Calculations with the unnamed plane-wave code at the r2SCAN+D4 level are employed to determine the thickness of a film with (001) faces at which the band gap of Sr2NF (Fd-3m) equals 0.836 eV within 0.020 eV. It should be kept in mind that the available settings are limited to 5.3, 7.9, 10.6 and 13.2 Å.

The search begins at 7.9 Å, where the result is 1.078 eV. Being too high, the value calls for a second run to find the direction, and at 13.2 Å this yields 1.193 eV. The last step went the wrong way, so the next run is made on the other side, at 5.3 Å, giving 0.844 eV. Since this meets the target of 0.836 eV within the tolerance, the search ended here, having required three runs in all.